At which thickness of a film with (10-10) faces does BP (wurtzite) have a minimum direct gap of 2.610 eV, within 0.020 eV? To be answered by HSE06@PBE calculations in GPAW. Relaxation was done separately, with r2SCAN. Runs are available only at 8.3, 11, 13.8 and 16.5 Å.

Initial setting 11 Å, result 2.338 eV.

Low by more than the tolerance. Second point at 16.5 Å: 2.184 eV.

Wrong direction. Next at 8.3 Å, on the other side: 2.615 eV.

That meets the tolerance. No further runs needed.

For reference, the runs in the order performed:

| thickness (Å) | minimum direct gap (eV) |
|---|---|
| 11 | 2.338 |
| 16.5 | 2.184 |
| 8.3 | 2.615 |